# Determining the share of Si replaced by Pb needed for a given lattice parameter c of SiSn (Cm)

In this example we ask at which share of Si replaced by Pb the lattice parameter c of SiSn (Cm) reaches 7.38 Å, within 0.04 Å. We answer the question with calculations using PBEsol in VASP. Only the settings 0, 25, 50, 75 and 100 % are available for the calculations.

Our starting point is 50 %, which gives 7.82 Å. The value is above the target, but one run alone does not show which way to move. A second run at 100 % yields 8.27 Å. A straight line through the last two results reaches the target at about 1 %. The nearest available setting is 0 %, which gives 7.37 Å. With this result the target is met within the tolerance. In total the search required three runs.

All of the calculations described above are gathered below, listed in the order in which they were made.

| share replaced (%) | c (Å) |
|---|---|
| 50 | 7.82 |
| 100 | 8.27 |
| 0 | 7.37 |